In this example, runs with PBE in VASP are made at different settings of biaxial strain in the (001) plane until the effective hole mass of K2NaCl3 (I4/mmm) lies within 0.009 mₑ of 1.781 mₑ. The setting can take only the values -3, -2, -1 and 0 %, and each run uses one of these.

We begin at 0 %, which yields 1.975 mₑ. An extreme setting was used first, and the value it produced is above the target. Because no setting lies further out, the search proceeds inward to -1 %, which gives 1.922 mₑ. From a linear estimate based on the last two runs, the target should be reached at roughly -3.7 %. The nearest available setting is -3 %, so the next run is made there. It gives 1.786 mₑ. Since this value is within the tolerance, no further run is needed. In total, the search took three runs.